The target is a mean nearest-neighbour distance of 1.959 Å ± 0.001 Å for NbRuW2O8 (Cmmm). The pressure is varied and each setting is evaluated with PBEsol in VASP 6.6.1. Calculations are available only at the following settings: 0, 3, 6, 9 and 12 GPa.

Starting at 0 GPa, the calculation returns 1.974 Å. The current value is too high. Since pressure usually brings the atoms closer together, the next run uses 3 GPa and gives 1.966 Å. The linear estimate is 5.6 GPa. The nearest setting, 6 GPa, is calculated next and gives 1.959 Å. With this result inside the tolerance, the search concludes after three runs.